Which share of Ga replaced by B brings the volume per atom of AlGa2In2Sb5 (C222_1) to 31.732 Å³, within 0.300 Å³, was established by successive PET-OMat-S calculations with UPET. Only the settings 0, 25, 50, 75 and 100 % can be examined, as the runs are restricted to these values.

Starting at 50 %, the calculation gives 29.762 Å³. This is too low, and a single run does not show in which direction to move, so a second calculation is made at 25 %. It gives 31.104 Å³.

Continuing in the same direction, the calculation at 0 % gives 32.591 Å³. The search ended without a suitable setting. The target of 31.732 Å³ lies between the results for the neighbouring settings 0 % and 25 %, but neither comes within the tolerance. The closer of the two is 25 %, with 31.104 Å³, and a straight line between the two results reaches the target at about 14 %.